### Screening crystals that contain oxygen for a target band gap

I want to find which of the 9 crystals that contain oxygen reaches a band gap of 3.42 eV, within 0.10 eV. To answer this I calculate one candidate at a time with WC in SIESTA.

Earlier calculations give the formation energy for each candidate, as follows.

```
candidate      structure  formation energy (eV/atom)
ZrTiPb2O6            R3m                       −2.55
BaSrZr2O6          I-42m                       −3.52
ScGa3O6               R3                       −2.34
NaAgO       half-Heusler                       −0.57
WO2               rutile                       −2.03
Sr3V2O8             R-3m                       −3.04
Cd2Ag3BiO6          C2/m                       −0.67
NaInO             P4/mmm                       −0.97
Li2TaNbO6             R3                       −2.85
```

Earlier results for crystals that contain oxygen show that those with a higher formation energy mostly have a smaller band gap. This relation guides the choice among the candidates.

For WO2, the first candidate, I get 0.00 eV. The value lies below the target, which points to a lower formation energy. The next candidate is BaSrZr2O6, with −3.52 eV/atom, and it yields 3.43 eV. That matches the target of 3.42 eV, and the search ends after two runs.